## Looking through crystals that contain mercury for a suitable Debye temperature

The task is to find which of 12 crystals that contain mercury comes to a Debye temperature of 148 K, allowing 6 K. The candidates are calculated with PET-MAD-S 1.6 in UPET, one at a time.

The mean atomic mass of each candidate is already known and is listed in the table below.

| candidate | mean atomic mass (u) |
|---|---|
| Hg5TeS4 (I-4m2) | 126 |
| Hg2Sn2Te3Se (C2/m) | 138 |
| AlInHgTe2S2 (C2) | 95 |
| NaHgAsS3 (Cc) | 66 |
| HgPbBi2 (P3m1) | 206 |
| HgSnTeSe (P4/mmm) | 131 |
| MgHgS2 (R3m) | 72 |
| Zr2CdHgS6 (R32) | 69 |
| AlGaHgSe4 (I-4) | 88 |
| Zn2CdHg2S5 (Imm2) | 80 |
| Be4HgSe4S (Imm2) | 58 |
| Mg2Hg4Se3S3 (P3m1) | 99 |

Among crystals that contain mercury, the Debye temperature has mostly been found to decrease as the mean atomic mass becomes higher in earlier results, so this helped decide which candidate to try next. The first candidate is Mg2Hg4Se3S3, and its Debye temperature comes out as 175 K. The value is too high. The next choice is therefore Hg5TeS4, which has a higher mean atomic mass of 126 u, and its result is 146 K. This is within the tolerance of the target, so this crystal is the one that was looked for.